Candidates from a set of 14 crystals that contain oxygen are calculated one at a time with r2SCAN+D3(BJ) in VASP 6.6.1, until one shows a maximum zone-centre phonon frequency without LO shift of 3534.52 cm⁻¹ within 100.00 cm⁻¹. The following table gives the mean nearest-neighbour distance of each candidate as obtained in earlier calculations.

```
candidate  structure  mean nearest-neighbour distance (Å)
GeO2       CdI2 type                               1.9120
ScHO2         Cmc2_1                               1.5357
Cs2O            R-3m                               2.8479
GeO2          rutile                               1.8849
As2O3          Fd-3m                               1.8052
SeO2            Aea2                               1.6329
AgCNO           Cmcm                               1.4370
WO2              R3m                               2.0415
HgH3CSO3        C2/c                               1.3852
TeO2            Aea2                               1.9071
H5C5N3O          P-1                               1.1476
GaInO3        Cmc2_1                               1.9166
VClO            Pmmn                               2.0967
CuO2            R-3m                               1.9189
```

Earlier results for crystals that contain oxygen show that those with a larger mean nearest-neighbour distance mostly have a lower maximum zone-centre phonon frequency without LO shift, and this trend guides the choice among the candidates. The search begins with WO2, which yields 735.74 cm⁻¹. To bring the value up, we select HgH3CSO3, whose mean nearest-neighbour distance of 1.3852 Å is smaller, and obtain 3168.55 cm⁻¹. The last two results place the target at a mean nearest-neighbour distance of about 1.2865 Å on a straight line. Nearest among the remaining crystals is H5C5N3O (1.1476 Å), which gave 3573.53 cm⁻¹. The result identifies this crystal as the one sought.